### Choosing the biaxial strain in the (001) plane that gives Ni3Pt (Cu3Au type) a wanted volume per atom

Using PET-OMat-S in UPET 0.3.1, we look for the biaxial strain in the (001) plane that brings the volume per atom of Ni3Pt (Cu3Au type) to 12.210 Å³, within 0.007 Å³. What we have to work with is a fixed set of settings, namely 0, +0.5, +1 and +1.5 %.

First we try 0 %. That gives 12.111 Å³. What we have so far is too low. Physics helps here: stretching a crystal usually gives it more volume. Following that, the next setting is +1 %, and it gives 12.207 Å³. That result is within the tolerance, and the search ends.